Among 16 crystals of three elements, a Debye temperature of 271.3 K (tolerance 20.0 K) is sought. Each candidate is calculated in turn with GFN1-xTB using tblite. Candidates and their mean nearest-neighbour distance, from prior calculations:

| candidate | structure | mean nearest-neighbour distance (Å) |
|---|---|---|
| Al6AsP5 | Cm | 2.4027 |
| In4SbP3 | I-42m | 2.6086 |
| Si5Ge6Sn | Pmm2 | 2.4648 |
| Al3In2P5 | R3m | 2.4270 |
| Al5AsP4 | Cm | 2.3937 |
| Al7AsP6 | Cm | 2.3946 |
| Si7Ge2Sn7 | P3m1 | 2.5477 |
| Ga3AlAs4 | P-43m | 2.4527 |
| In4As3P | Pmm2 | 2.6056 |
| Al6P5N | C222 | 2.2699 |
| Si7PbC8 | F-43m | 1.9498 |
| CuAg3Br4 | P-43m | 2.5958 |
| Al5BAs6 | Pmm2 | 2.2989 |
| In4P3N | P-43m | 2.4179 |
| HfTi5N6 | P2/m | 2.0559 |
| In8As5P3 | Pm | 2.5962 |

In earlier results for crystals of three elements, the Debye temperature is mostly lower when the mean nearest-neighbour distance is larger. This is used to choose the next candidate. The first candidate is Al6AsP5, with a calculated Debye temperature of 454.2 K. Too high. The next choice is In4As3P, whose mean nearest-neighbour distance is larger at 2.6056 Å. It yields 187.0 K. A linear estimate from the last two results gives a mean nearest-neighbour distance of about 2.5416 Å. The closest remaining candidate is Si7Ge2Sn7 (2.5477 Å), which yields 218.5 K. A straight line through the last two results puts the target at a mean nearest-neighbour distance of about 2.4506 Å. Of the remaining candidates, Ga3AlAs4 comes nearest, with 2.4527 Å. It gives 265.2 K. This crystal meets the criterion, so no further candidates are checked.